Here we search 10 crystals of space group P-3m1 for one whose maximum zone-centre phonon frequency without LO shift comes to 307.0 cm⁻¹ within 20.0 cm⁻¹. Calculations with PET-OMat-S+D3(BJ) in UPET are run for one candidate at a time. The table below lists the volume per atom for each candidate, taken from earlier calculations.

```
candidate  volume per atom (Å³)
GaInS2                     23.9
ZrSn4S10                   22.4
K3Cr2CuO8                  14.6
Pt2SnS6                    19.0
Lu2SeS2                    29.9
Hf5Se2S8                   22.0
YSc2N3                     12.3
GaInSe2                    27.0
Bi3Te2Se                   32.2
GaInTe2                    32.5
```

Earlier results for crystals of space group P-3m1 show that those with a larger volume per atom mostly have a lower maximum zone-centre phonon frequency without LO shift. We used this to guide our choice of candidates.

The calculation for GaInSe2, the first candidate, gives 259.6 cm⁻¹.

Since we are below the target, we look for a smaller volume per atom. For GaInS2 it is 23.9 Å³, and the result is 321.9 cm⁻¹.

This crystal fulfils the target of 307.0 cm⁻¹. It is the one we were looking for, found after two runs.